## Reaching a chosen lattice parameter a in GaPO4 (P3_121) by adjusting share of P replaced by As

At which share of P replaced by As does the lattice parameter a of GaPO4 (P3_121) reach 4.988 Å, within 0.004 Å? To answer this, calculations with PBEsol in Quantum ESPRESSO are run at several settings. The settings available for the runs are limited to 0, 33.3, 66.7 and 100 %.

The search opens with a run at 0 %, and the result is 4.910 Å. The first run already used a setting at one end of the available range, and its value came out too low. Only settings on one side of it are therefore left to try, so the search moves on to 33.3 %, which gives 4.960 Å. A linear estimate from the last two runs places the target at roughly 52 %, so the next run is at the nearest available setting, 66.7 %. It gives 4.977 Å. Drawing a straight line through the two latest results, we expect the target near 88 %. We therefore run at 100 %, the closest setting available, and obtain 4.988 Å. This lies within the tolerance of the target, so the search ends here.